Which strain along [001] under uniaxial stress brings the volume per atom of Si (diamond) to 20.08 Å³? We accept results within 0.01 Å³. Each run is done with LAMMPS at the Tersoff level. Only the settings -1.6, -0.8, 0, +0.8 and +1.6 % are available for runs.

Run 1 is at 0 % and gives 20.04 Å³. The search stands at a value that is too low. It is known that stretching a crystal usually gives it more volume. Following that, the next setting is +1.6 %. It gives 20.13 Å³.

A straight line through the last two points hits the target near +0.71 %. Running at +0.8 %, the closest setting, gives 20.08 Å³. This matches 20.08 Å³ within the tolerance. No further runs are needed.